Selecting from crystals of space group Cm by volume per atom

Which of 13 crystals of space group Cm has a volume per atom of 23.5 Å³, within 0.6 Å³? The search answers this by calculating one candidate at a time with PBE in VASP. The table below lists the known mean atomic mass of each candidate.

| candidate | mean atomic mass (u) |
|---|---|
| Zn2Be5Cd2HgTe10 | 93.9 |
| Ga3As2P | 65.0 |
| InCuO | 64.8 |
| Sb | 121.8 |
| Li3H2 | 4.6 |
| Al3InAs4 | 61.9 |
| TiSn | 83.3 |
| TiAl3 | 32.2 |
| Sr4O3 | 56.9 |
| InSbO2 | 67.1 |
| Ta3NbAl16 | 53.4 |
| Al4Co | 33.4 |
| Li2ZnO2 | 22.3 |

Within crystals of space group Cm, the volume per atom is mostly larger where the mean atomic mass is higher. This rule from earlier results directs the search.

InSbO2 is calculated first. It gives 16.5 Å³. This result is too low. A crystal with a higher mean atomic mass is therefore next. This is Zn2Be5Cd2HgTe10, with a mean atomic mass of 93.9 u. It gives 27.6 Å³. A linear estimate from the last two results gives a mean atomic mass of about 84.0 u. The closest remaining candidate is TiSn, with 83.3 u. Its result is 19.9 Å³. This search found no crystal that meets the target of 23.5 Å³. After three runs, the expected mean atomic mass lies between 83.3 u and 93.9 u. None of the candidates not yet tried has a value there. The closest result came from TiSn, at 19.9 Å³.